## The pressure at which NiSbS3 (C2/m) reaches a desired lattice parameter c

At which pressure does the lattice parameter c of NiSbS3 (C2/m) reach 6.09 Å, within 0.01 Å? Calculations with rVV10 in the unnamed code answer this. We can compute the crystal only at 0, 1.5, 3 and 4.5 GPa.

The search opens at 3 GPa with a result of 5.97 Å.

The value so far is too low. Since pressure usually shortens the lattice parameters, the next run moves to 0 GPa, which gives 6.09 Å. That is within the tolerance, so the search stops here.